## Locating the biaxial strain in the (110) plane at which VAlFe2 (Heusler) reaches a set in-plane stress

The task is to find the biaxial strain in the (110) plane that puts the in-plane stress of VAlFe2 (Heusler) at 8.3 GPa, with a tolerance of 1.0 GPa. We calculate with WC, using SIESTA. The available settings are -2, -1, +1 and +2 %. There are no runs at any other setting.

The first run is at +1 % and gives 4.3 GPa. Current value: too low. The physics says that more stretching needs more tensile stress, so the next setting is +2 %, and it yields 8.6 GPa. That meets the target of 8.3 GPa within the tolerance, which ends the search. Between the runs, interpolation puts exactly 8.3 GPa at roughly +1.93 %.